The aim is to find which of 13 crystals that contain yttrium has a formation energy of −3.2157 eV/atom, within 0.1000 eV/atom. The formation energy is calculated for one candidate at a time with PW91 in SIESTA 5.4.2. Earlier calculations provide the mean nearest-neighbour distance for all candidates, as listed below.

```
candidate   structure  mean nearest-neighbour distance (Å)
YAlIn2N4         Cmmm                                 2.23
YGaN2            R-3m                                 2.29
Y2Sc3N5        I4/mmm                                 2.26
YPt              Pnma                                 2.88
YSc2N3          P-3m1                                 2.31
YTi2AgO6       Pmn2_1                                 1.99
YAl2InN4         Cmmm                                 2.25
YIn3N4           Cmmm                                 2.37
Y2Al3In3N8       R-3m                                 2.24
Y2BeAs2Te       P-6m2                                 2.51
YScO3             R3c                                 2.11
YTi2AuO6       Pmn2_1                                 1.96
Y2Al3Cd3        P-6m2                                 2.91
```

Earlier results for crystals that contain yttrium show that those with a larger mean nearest-neighbour distance mostly have a higher formation energy. This was used to guide the choice.

Y2Al3Cd3 is calculated first. Its formation energy is 0.0255 eV/atom. The result is too high, so a crystal with a smaller mean nearest-neighbour distance is chosen next: YScO3, with 2.11 Å. It gives −3.6670 eV/atom. A straight line through the last two results puts the target at a mean nearest-neighbour distance of about 2.21 Å. Of the candidates left, YAlIn2N4 comes nearest, with 2.23 Å, and it gives −0.7137 eV/atom. Based on the results and the rule used to guide the search, the crystal sought should have a mean nearest-neighbour distance between 2.11 Å and 2.23 Å. None of the remaining candidates falls within these limits, so the search was stopped. The nearest value came from YScO3 (−3.6670 eV/atom).